## Adjustment of thickness of a film with (10-10) faces to reach a target mean nearest-neighbour distance in Sc2Al (P6_3/mmc)

To establish the thickness of a film with (10-10) faces that gives Sc2Al (P6_3/mmc) a mean nearest-neighbour distance of 2.8860 Å, within 0.0020 Å, a series of r2SCAN calculations is run in VASP 6.6.1. Calculations are available only at 4.2, 8.4, 12.6 and 16.8 Å.

The search begins at 4.2 Å, where the result is 2.8493 Å. A value that is too low at the very edge of the range leaves only one direction open. Accordingly, 8.4 Å is tried next, with a result of 2.8659 Å. The target has not yet been reached, although the last step went the right way. The next calculation is carried out beyond the previous setting, at 12.6 Å, giving 2.8806 Å. The result approached the target without reaching it, so the search continues in the same direction. At 16.8 Å the value is 2.8865 Å. This satisfies the tolerance. The search therefore ends, having required four runs in total.

The runs described above are listed below in the order in which they were carried out.

```
thickness (Å)  mean nearest-neighbour distance (Å)
4.2                                         2.8493
8.4                                         2.8659
12.6                                        2.8806
16.8                                        2.8865
```